Task: find the biaxial strain in the (001) plane at which the in-plane stress of Ba2Bi2O5 (P2_1/c) reaches -1.33 GPa, within 0.20 GPa. Calculations use PBE in VASP. The search is confined to -2.4, -1.2, +1.2 and +2.4 %, since runs are possible at these settings only.

At +1.2 %, the first calculation yields 1.14 GPa.

Status: the value is too high. It is known that more stretching needs more tensile stress. Setting -1.2 % lies on the side this indicates, and its result is -1.20 GPa. The search ends here, since the result is close enough to the target. Total: two runs.